## Screening films that contain titanium by density of states near the Fermi level

We want a crystal with a density of states near the Fermi level of 0.49 states/eV per atom, to within 0.03 states/eV per atom, from a list of 12 films that contain titanium. The calculations, with r2SCAN in the unnamed code, go one candidate at a time. Previous calculations have established the mean nearest-neighbour distance of every candidate. These values are collected in the following table.

| candidate | crystal structure | film | mean nearest-neighbour distance (Å) |
|---|---|---|---|
| Ti2CN(010) | C2/m | 4.5 Å | 2.08 |
| Ti3Au(111) | Cu3Au type | 7.0 Å | 2.83 |
| TiWPC(11-20) | R3m | 4.7 Å | 2.19 |
| ZrTiNbN3(010) | Imm2 | 8.8 Å | 2.14 |
| TiNiSi4(11-20) | R-3m | 5.5 Å | 2.33 |
| Ti2Ta3NbSi6(100) | – | 10 Å, Nb at the surface | 2.57 |
| TiSi(001) | Pnma | 10.0 Å | 2.46 |
| ZrTi2O(100) | Cmmm | 7.0 Å | 2.14 |
| TiAl(110) | P4/mmm | 8.0 Å | 2.77 |
| TiTaSi2(100) | – | 10 Å, Ti at the surface | 2.57 |
| TiAl2(100) | Cmmm | 9.8 Å | 2.73 |
| TiNi8Si2Ge(010) | – | 10 Å, Ti at the surface | 2.30 |

For films that contain titanium, earlier results suggest a useful rule: where the mean nearest-neighbour distance is larger, the density of states near the Fermi level is mostly higher too. This helps decide which candidate to try.

We start with TiAl(110). Its density of states near the Fermi level is 1.02 states/eV per atom.

This is too high, so the next candidate should have a smaller mean nearest-neighbour distance: TiNi8Si2Ge(010), with 2.30 Å. It gives 0.62 states/eV per atom.

The result is above the target. Turning to a crystal with a smaller mean nearest-neighbour distance, we pick TiWPC(11-20) (2.19 Å) and get 0.52 states/eV per atom.

That result lies within the tolerance, which makes this crystal the one being sought. The search ends after three runs.